Finding the pressure that gives NaYS2 (R-3m) a target elastic constant C11

We search for the pressure that sets the elastic constant C11 of NaYS2 (R-3m) to 117 GPa within 1 GPa. Each run uses PBEsol in Quantum ESPRESSO 7.5. Calculations are available only at 0, 0.5, 1 and 2 GPa.

The first run, at 0 GPa, gives 111 GPa.
At the edge of the available range, the first setting gives a value below the target. The search is thus restricted to one side. Setting 1 GPa is tried next and yields 118 GPa.
This agrees with the target within the tolerance, and the search ends.
By interpolation, the setting for exactly 117 GPa is about 0.857 GPa.